Selecting one of the crystals of space group R3m by its formation energy

The aim is to find, among 9 crystals of space group R3m, a crystal whose formation energy is -0.25 eV/atom within 0.03 eV/atom. Each candidate is calculated in turn with vdW-DF-C09 in SIESTA. We list the volume per atom of the candidates in the table below. The values are taken from earlier calculations.

| candidate | volume per atom (Å³) |
|---|---|
| SiPbSb2 | 34.7 |
| Ga7As3P4 | 21.8 |
| SiPbP2 | 26.0 |
| GaBSb2 | 23.5 |
| SiC | 10.6 |
| SiPbAs2 | 28.9 |
| AlSbAsP | 23.9 |
| Ge4Pb7C3 | 26.5 |
| NbTeS | 22.4 |

The choice of candidates is guided by earlier results for crystals of space group R3m. In these, the formation energy is mostly higher when the volume per atom is larger. Candidate 1 is Ge4Pb7C3. Its formation energy is 0.95 eV/atom. Too high a result calls for a smaller volume per atom. The candidate SiC, at 10.6 Å³, gives -0.26 eV/atom. The crystal therefore meets the target. No further candidates were examined.